### What share of O replaced by P gives ZrHfTi2O8 (Cmm2) the distance to the site's neighbours we want?

At which share of O replaced by P does the distance to the site's neighbours of ZrHfTi2O8 (Cmm2) reach 2.418 Å, give or take 0.001 Å? Calculations with SevenNet-0+D3(BJ) in SevenNet 0.13.0 can answer that. The choice is limited to the settings that can actually be calculated, namely 0, 3.12, 6.25 and 12.5 %.

We start at 0 % and get 2.056 Å. The opening run sat at one end of the range of settings, and its value was too low. With only one direction left to explore, we move to 3.12 %, which produces 2.416 Å. That was a step the right way, but not a big enough one. At 6.25 %, further along, the result is 2.418 Å. That is close enough, and the search ends.